The goal is the strain along [1-100] under uniaxial stress at which Nb2CN (P3m1) has a volume per atom of 13.668 Å³, to within 0.005 Å³. Each run uses PBE in VASP. Runs are possible only at -3, -2, -1 and 0 %.

The first setting tried is −3 %. It yields 13.588 Å³. The value so far is too low. Since stretching a crystal usually gives it more volume, the next setting is −1 %. It gives 13.667 Å³. That is within the tolerance, so no further run is needed. Total: two runs.